The aim was to find the share of S replaced by Se at which the mean nearest-neighbour distance of Sb2S3 (single layer) reached 2.5451 Å, within 0.0090 Å. Calculations with PBEsol in VASP 6.6.1 were used. Runs were possible only at 0, 33.3, 66.7, 83.3 and 100 %.

The search started at 66.7 %, which gave 2.6311 Å. The value was above the target. With a single run the direction was unknown, so a second run followed at 33.3 %, giving 2.5512 Å. That met the target of 2.5451 Å within the tolerance, which closed the search.